At what share of Si replaced by C does Si3Ge (P-4m2) get a volume per atom of 15.8 Å³, within 0.6 Å³? Calculations with PET-OMat-S in UPET 0.3.1 answer that. As for the grid, it covers 0, 33.3, 50, 83.3 and 100 % and nothing in between, since no other settings could be run.

The first run, at 83.3 %, gives 9.9 Å³. To see which way to go from a value that is too low, a second run at 100 % is needed. It gives 8.7 Å³. The last two results, joined by a straight line, hit the target at roughly 1 %. So next is 0 %, giving 21.1 Å³. Drawing a straight line through the last two points puts the target near 43 %. At 50 %, the closest setting available, the result is 13.4 Å³. Linearly, the last two runs point to about 34 %. I used 33.3 %, the nearest setting, and got 15.5 Å³. That matches 15.8 Å³ within tolerance, so the search is done.

Here are all the runs described above, in the order I made them:

```
share replaced (%)	volume per atom (Å³)
83.3	9.9
100	8.7
0	21.1
50	13.4
33.3	15.5
```